Among 9 crystals that contain silicon, I looked for one with a mean nearest-neighbour distance of 2.537 Å (within 0.010 Å), calculating the candidates one after another with PET-MAD-S 1.6 in UPET 0.3.1. The mean atomic mass, known beforehand for all candidates, is given in the table below.

| candidate | structure | mean atomic mass (u) |
|---|---|---|
| Ti3SiC2 | P6_3/mmc | 32.62 |
| HfPtSi2 | Pmn2_1 | 107.44 |
| Si5Ge3Sn4 | Cm | 69.43 |
| Hf3Si3As8 | Imm2 | 87.08 |
| SiSn2C | P3m1 | 69.38 |
| Si4Ge4SnC | R3m | 53.36 |
| GaSi11 | Cm | 31.55 |
| TaWSi4 | P4/mmm | 79.52 |
| Si7Ge | P-43m | 33.65 |

The choice of candidates is guided by earlier results for crystals that contain silicon, in which a higher mean atomic mass has mostly gone together with a larger mean nearest-neighbour distance.

The first candidate is Si4Ge4SnC, and its mean nearest-neighbour distance comes out at 2.323 Å.

The value falls short, so the next choice is Hf3Si3As8, whose mean atomic mass of 87.08 u is higher. Its result is 2.460 Å.

From a straight line through the last two points, the target should lie at a mean atomic mass of around 106.03 u. HfPtSi2, at 107.44 u, is the closest of those left and gives 2.577 Å.

Going by the results so far and the rule that guided the search, the crystal we want should have a mean atomic mass somewhere between 87.08 u and 107.44 u, but none of the candidates still untried falls in that range. The closest result came from HfPtSi2, at 2.577 Å, so this is where the search ends after three runs.